# Search among crystals of space group I4mm for a crystal with a given formation energy

The aim is to find, among 12 crystals of space group I4mm, a crystal whose formation energy is within 0.1000 eV/atom of -2.7977 eV/atom. Each candidate is calculated in turn with MACE-MPA-0 in MACE 0.3.16. The table lists the mean nearest-neighbour distance of each candidate from previous calculations.

```
candidate   mean nearest-neighbour distance (Å)
AlAgSn                                     2.90
Zr2Nb3C2N3                                 2.20
SrLaAlO4                                   2.10
LaIrSi3                                    2.54
TiCu2AgMo                                  2.71
Sr3ZrTiO7                                  2.15
Zr2V3C2N3                                  2.06
InCu2AgAu2                                 2.70
Zr2Ta3C2N3                                 2.21
CaTi2PbO6                                  1.98
NiMoGe                                     2.51
InNiCu                                     2.62
```

Since earlier results for crystals of space group I4mm show that a larger mean nearest-neighbour distance mostly goes with a higher formation energy, the choice follows this trend. InCu2AgAu2 comes first and gives -0.0194 eV/atom. This is too high, so a crystal with a smaller mean nearest-neighbour distance follows: Zr2V3C2N3 (2.06 Å), which gives -0.9250 eV/atom. Being too high, the result calls for a smaller mean nearest-neighbour distance. CaTi2PbO6, with 1.98 Å, gives -2.8653 eV/atom. It is thus the crystal sought, identified after three runs.